On the strain along [110] under uniaxial stress required for a chosen transverse strain in La2PbS4 (I-42d)

Using VASP 6.6.1 at the PBE level, we search for the strain along [110] under uniaxial stress at which La2PbS4 (I-42d) attains a transverse strain of 0.6 %, to within 0.1 %. Runs are available exclusively at -3, -1.5, +1.5 and +3 %, and no intermediate settings were examined.

At −3 %, the first run returns 1.3 %.

The present value is too high. Because a crystal that is stretched in one direction usually shrinks across it, the appropriate next setting is −1.5 %, and this yields 0.6 %.

This value meets the target within the tolerance, and no further calculations are required.